# Finding the strain along [001] under uniaxial stress that gives ZnSiN2 (Pna2_1) the wanted volume per atom

At which strain along [001] under uniaxial stress does the volume per atom of ZnSiN2 (Pna2_1) come to 10.10 Å³, within 0.01 Å³? Calculations with PET-MAD-S 1.6 in UPET answer this. Runs can only be set up at the following settings: -3, -2, -1 and 0 %.

A first calculation at 0 % yields 10.28 Å³. So far the result is too high, and it is known that stretching a crystal usually gives it more volume. The search therefore continues with -2 % and obtains 10.16 Å³. From a linear estimate based on the last two runs, the target lies near -3.0 %. The closest setting we can use is -3 %, giving 10.10 Å³. That is close enough to 10.10 Å³ to lie within the tolerance, so the search stops after three runs.